## Volume per atom of W2Mo2Se7S (P3m1) as a function of biaxial strain in the (0001) plane

This search seeks the biaxial strain in the (0001) plane at which the volume per atom of W2Mo2Se7S (P3m1) equals 18.87 Å³ within 0.02 Å³, computed with GFN1-xTB in tblite. The accessible settings are restricted to -1.5, -1, -0.5 and 0 %.

The run at 0 % returns 19.05 Å³. The value is too high. Since stretching a crystal usually gives it more volume, the next setting is -0.5 %, which gives 18.88 Å³. With this result within tolerance, the search for 18.87 Å³ ends.